# Which of the crystals of three elements has the wanted volume per atom

This search covers 11 crystals of three elements. The target is a volume per atom of 16.999 Å³, within 0.700 Å³, and each candidate gets its own optB88-vdW run in CP2K. Known values of the mean atomic mass for the candidates:

```
candidate,structure,mean atomic mass (u)
RbLuO2,R-3m,73.1
BaIBr,P3m1,114.7
AgBiO2,R-3m,87.2
InTl2Bi3,P4/mmm,191.8
BaBrF,P4/nmm,78.7
PtTeSe,P3m1,133.9
SnPO3,C2/m,39.5
MgCdS2,I-42d,50.2
HfSnS4,P2/m,70.9
Ga2In3As5,I-4m2,85.9
TaMoC2,P4/mmm,75.2
```

We use a trend from earlier results for crystals of three elements: where the mean atomic mass is higher, the volume per atom is mostly larger.

First candidate: InTl2Bi3, with 32.673 Å³.

This is too high, so we pick a crystal with a lower mean atomic mass: BaIBr, at 114.7 u. It gives 45.709 Å³.

This breaks the rule of thumb: BaIBr lands further from the target. The mean atomic mass is only a rough guide. The search goes on. Since the result is too high, the next candidate has a lower mean atomic mass: SnPO3, at 39.5 u, giving 16.623 Å³.

That matches 16.999 Å³. The search ends after three runs.